At what biaxial strain in the (0001) plane does the density of ZrMo2N3 (P-3m1) come to 8.59 g/cm³ (within 0.02 g/cm³)? To find out, we ran PBE calculations in VASP 6.6.1. Only a fixed set of settings is available for runs, namely -2, -1, 0, +1 and +2 %.

Starting at −1 %, we get 8.48 g/cm³. So far the result is too low. The physics helps here: stretching a crystal usually lowers its density. Following that, we go to −2 %, which gives 8.59 g/cm³. This falls inside the tolerance, so the search is finished.